Here we search 10 crystals of space group P4/mmm for a volume per atom of 12.50 Å³. The tolerance is 0.20 Å³. We calculate one candidate after the other with r2SCAN+rVV10 in VASP 6.6.1.

For each candidate we already know the mean atomic mass. The table lists it.

<table>
<tr><th>candidate</th><th>mean atomic mass (u)</th></tr>
<tr><td>Ag2ClF</td><td>67.55</td></tr>
<tr><td>TaAu3</td><td>192.96</td></tr>
<tr><td>Sr2NbFeO6</td><td>42.00</td></tr>
<tr><td>Li2ClF</td><td>17.08</td></tr>
<tr><td>MnGa</td><td>62.33</td></tr>
<tr><td>SrMgSe2</td><td>67.47</td></tr>
<tr><td>ScAlRh2</td><td>69.44</td></tr>
<tr><td>KScRu2O6</td><td>38.22</td></tr>
<tr><td>BaAl2PbO6</td><td>49.45</td></tr>
<tr><td>MnNi6Sn</td><td>65.73</td></tr>
</table>

Among crystals of space group P4/mmm, a higher mean atomic mass mostly goes with a larger volume per atom, according to earlier results. That helps us pick the next candidate.

We start with TaAu3. The result is 17.31 Å³. We are above the target. So we look for a lower mean atomic mass. ScAlRh2, at 69.44 u, gives 14.74 Å³. The result is too high. We move to a lower mean atomic mass and take Sr2NbFeO6 (42.00 u). It gives 12.56 Å³. That is close enough to 12.50 Å³. This crystal is the one we wanted.